**How a crystal with a target mean nearest-neighbour distance is picked out from crystals of space group Cm that contain arsenic**

The question is which of 10 crystals of space group Cm that contain arsenic has a mean nearest-neighbour distance of 2.503 Å, within 0.010 Å. It is answered by calculating the mean nearest-neighbour distance of the candidates one by one, with PET-OMat-S in UPET 0.3.1.

The mean atomic mass of each candidate is already known and is listed in the following table.

\begin{tabular}{lr}
\hline
candidate & mean atomic mass (u) \\
\hline
AlIn4AuAs5P & 90.73 \\
Al4In2As5P & 61.93 \\
Al3Ga5As8 & 64.31 \\
AlGaIn2AsP3 & 61.77 \\
AlGa6SbAs6 & 72.62 \\
TaNbSb2As2 & 111.20 \\
AlIn5As6 & 87.55 \\
SrCa3LiGaAs4 & 58.42 \\
Al2Ga3As4P & 59.38 \\
AlGaAsP & 50.65 \\
\hline
\end{tabular}

Among crystals of space group Cm that contain arsenic, a higher mean atomic mass has mostly been found together with a larger mean nearest-neighbour distance in earlier results. The search is guided by this rule. To begin with, the mean nearest-neighbour distance of TaNbSb2As2 is calculated. It is 2.742 Å. The value is too high. The next candidate is therefore AlGa6SbAs6, whose mean atomic mass of 72.62 u is lower, and 2.501 Å is found for it. This crystal is therefore the one that was looked for, and the search is complete.